This section describes how I searched for the biaxial strain in the (100) plane at which the density of Fe2NiNO (I4mm) equals 6.540 g/cm³ within 0.010 g/cm³, with calculations at the PBE level in VASP 6.6.1. Only -2.4, -1.6, -0.8 and 0 % can be used as settings.

I started at 0 %, which gives 6.505 g/cm³. The value so far is too low. Since stretching a crystal usually lowers its density, I moved to -1.6 %, which gave 6.616 g/cm³. Drawing a straight line through the two most recent results puts the target at roughly -0.50 %. The nearest setting I can use is -0.8 %. It gives 6.562 g/cm³. No available setting meets the tolerance. The target of 6.540 g/cm³ lies between the results for -0.8 % and 0 %, which are neighbouring settings, but neither is close enough. The closer of the two is -0.8 %, with 6.562 g/cm³. A straight line between the two results reaches the target at about -0.49 %.